It was to be found at which strain along [0001] under uniaxial stress the uniaxial stress of AlBiO3 (R3c) comes to 2.313 GPa, within 0.600 GPa. For this, calculations were run with PET-MAD-S 1.6 in UPET. Runs can only be carried out at the following settings: -2.4, -1.2, +1.2 and +2.4 %.

At +2.4 %, the first run gave 5.337 GPa. Because the result so far was too high and more stretching needs more tensile stress, +1.2 % was chosen next. It gave 2.731 GPa. This agrees with the target of 2.313 GPa within the tolerance. In total, two runs were made.